At which biaxial strain in the (001) plane does the density of GeSn (zinc blende) reach 5.727 g/cm³, within 0.010 g/cm³? We answer this with r2SCAN+D3(BJ) calculations in GPAW. The search is limited to -1.6, -0.8, 0, +0.8 and +1.6 %. Runs at other settings are not possible.

First run: 0 %, giving 5.616 g/cm³. The value so far is too low. Since stretching a crystal usually lowers its density, the next setting is -0.8 %. It gives 5.668 g/cm³.

A straight line through the last two points gives about -1.71 %. The nearest available setting is -1.6 %. It yields 5.722 g/cm³. That matches 5.727 g/cm³ within the tolerance, and the search is done.